Of 10 crystals of four elements, one is sought whose effective hole mass is 3.77 mₑ, within 0.10 mₑ. Runs use vdW-DF-cx in VASP, one candidate after another. Geometries come from an earlier relaxation with PBEsol. Values of band gap for the candidates come from earlier calculations and are given below.

| candidate | structure | band gap (eV) |
|---|---|---|
| CsGeI2Cl | Pmm2 | 0.719 |
| ZrHf2SiO8 | I-4m2 | 4.257 |
| HfTiPb2O6 | P4/mmm | 2.302 |
| Si8GeSnC10 | Pm | 0.993 |
| Ba2SiGeO6 | P2_1 | 4.088 |
| CsGeI2Br | Pmm2 | 0.580 |
| Na2CdSnS4 | I-42m | 1.974 |
| CsGeI2F | Pm | 0.942 |
| Ba4SiGe3O12 | P1 | 3.803 |
| Ba4Si3GeO12 | P1 | 4.294 |

Among crystals of four elements, a larger band gap has mostly gone with a larger effective hole mass in earlier results. The search uses this as a guide, within crystals of four elements.

Starting with CsGeI2Br, the result is 0.08 mₑ. Too low. The next candidate should have a larger band gap, so Ba2SiGeO6 (4.088 eV) is tried. It gives 5.32 mₑ. Since the value is too high, HfTiPb2O6 is chosen for its smaller band gap of 2.302 eV. Its result is 0.44 mₑ. A straight line through the last two results puts the target at a band gap of about 3.521 eV. Of those left, Ba4SiGe3O12 comes nearest (3.803 eV) and gives 3.78 mₑ. This is the crystal in question, and the search ends.